Which of 11 crystals of space group Cm has a formation energy of −1.44 eV/atom, within 0.06 eV/atom? Candidates are calculated one at a time with PBE in VASP. The following volumes per atom come from earlier calculations on the candidates.

| candidate | volume per atom (Å³) |
|---|---|
| AlIn2N3 | 14.04 |
| Cu2AgTeS3Cl | 22.09 |
| ZnCd2Se2S | 26.34 |
| HfTaNbN3 | 11.03 |
| Ba3PbS2O10 | 18.05 |
| ZnAlGa3CdO8 | 11.10 |
| Y3Sc2InN6 | 13.46 |
| Al6SbAs4P | 24.07 |
| Al2In4Sb3As3 | 30.62 |
| AlIn4AuAs5P | 27.23 |
| GaIn2SbN4 | 15.54 |

For crystals of space group Cm, the formation energy is mostly higher where the volume per atom is larger, according to earlier results. The next candidate is chosen on this basis. First, AlIn4AuAs5P is calculated. Its formation energy is −0.16 eV/atom. Next, with a smaller volume per atom: GaIn2SbN4 (15.54 Å³), giving 0.21 eV/atom. The result for GaIn2SbN4 moved away from the target, against the rule of thumb, so volume per atom is not all that counts. The search continues. To lower the result, ZnAlGa3CdO8 is tried, with a smaller volume per atom of 11.10 Å³. It gives −1.78 eV/atom. Since the value is too low, the next candidate is AlIn2N3, whose volume per atom is larger (14.04 Å³). Result: −0.36 eV/atom. The result lies above the target, so the search moves to a smaller volume per atom. Y3Sc2InN6, at 13.46 Å³, gives −1.40 eV/atom. The search stops here, since this crystal matches −1.44 eV/atom.